Calculations with rSCAN in GPAW are performed on one candidate at a time to find which of 10 crystals of space group P-3m1 has a mean nearest-neighbour distance of 2.570 Å, within 0.040 Å. Each candidate's mean atomic mass, already known, is given in the table below.

| candidate | mean atomic mass (u) |
|---|---|
| AlInCu2O4 | 41.6 |
| SiSn | 73.4 |
| SrAg2S2 | 73.5 |
| ScAlCu2O4 | 32.9 |
| AlGaCu2O4 | 36.0 |
| SrAg2Se2 | 92.3 |
| SiGe | 50.4 |
| SrAg2Te2 | 111.7 |
| AlCo2Si2 | 40.2 |
| TiMoN2 | 43.0 |

Earlier results for crystals of space group P-3m1 show that those with a higher mean atomic mass mostly have a larger mean nearest-neighbour distance. This trend was used to guide the choice of candidates.

The search is begun with ScAlCu2O4, giving 1.890 Å.

The value is too low, and SrAg2S2, having a higher mean atomic mass of 73.5 u, is therefore examined. It gives 2.728 Å.

The last two results, joined by a straight line, indicate a mean atomic mass of approximately 65.8 u. The candidate closest to this, SiSn (73.4 u), gives 2.548 Å.

This crystal is therefore the one that was sought, and the search was concluded after three runs.